## Tuning the volume per atom of LuVO4 (I4_1/amd) by adjusting the pressure

The question here is at which pressure the volume per atom of LuVO4 (I4_1/amd) reaches 12.120 Å³, within 0.040 Å³. We answer it with PBEsol calculations in VASP. The available settings for this search are 0, 3, 6 and 9 GPa, so the answer has to be taken from these alone.

We begin at 0 GPa, which yields 12.695 Å³. Because pressure lowers the volume per atom, a result that is too high tells us which side of the range to try next. We therefore choose 6 GPa and obtain 12.232 Å³. The direction was right and the step too short. A run further on, at 9 GPa, gives 12.032 Å³. The search ends without a setting inside the tolerance. The target of 12.120 Å³ falls between the results for 6 GPa and 9 GPa, which are adjacent among the available settings, yet both miss it. 9 GPa comes closest, with 12.032 Å³. Interpolating linearly between the two gives an estimate of about 7.7 GPa.